The task is to find, among 13 crystals that contain calcium, a crystal with a shear modulus of 50.92 GPa within 3.00 GPa. We calculate one candidate after another with PBEsol, using VASP.

Earlier calculations give the mean nearest-neighbour distance of each candidate, as listed below.

```
candidate     structure  mean nearest-neighbour distance (Å)
Sr2CaO3           P-3m1                                2.494
Ca2ZnWO6          Fm-3m                                2.089
SrCa3Br2N2           Pm                                2.607
Ca2NbAlO6         Fm-3m                                2.047
Ca4ZnCdN4          Cmmm                                2.117
CaSi               Cmcm                                2.742
CaPd2       cubic Laves                                2.844
Ca3Ag3SbP2          P-6                                2.773
SrCaTi2O6         Fm-3m                                2.096
Ca2MgAsN         P4/mmm                                2.417
Ca2AuBrO2          R-3m                                2.264
CaRu2Ge2         I4/mmm                                2.587
Sr2CaBiN         P4/mmm                                2.723
```

The choice follows a trend from earlier results. In crystals that contain calcium, the shear modulus is mostly lower when the mean nearest-neighbour distance is larger.

We begin the search with Sr2CaBiN. Its shear modulus comes out as 42.19 GPa.

To raise the result, we look for a crystal with a smaller mean nearest-neighbour distance. SrCa3Br2N2, at 2.607 Å, gives 35.48 GPa.

The result for SrCa3Br2N2 moves away from the target, against the rule of thumb, so the mean nearest-neighbour distance is not all that counts. We continue the search. With the result below the target, we turn to a smaller mean nearest-neighbour distance. The candidate Ca2MgAsN has a mean nearest-neighbour distance of 2.417 Å and gives 60.10 GPa.

Drawing a straight line through the last two points, we find the target at a mean nearest-neighbour distance of roughly 2.488 Å. We choose Sr2CaO3, whose mean nearest-neighbour distance of 2.494 Å lies closest, and obtain 63.86 GPa.

For Sr2CaO3, the result departs from the target, which the rule of thumb does not predict. Other factors besides the mean nearest-neighbour distance play a role, so we continue. To bring the result down, we look for a crystal with a larger mean nearest-neighbour distance. CaRu2Ge2, at 2.587 Å, gives 52.07 GPa.

That is close enough to 50.92 GPa, and the search ends with this crystal.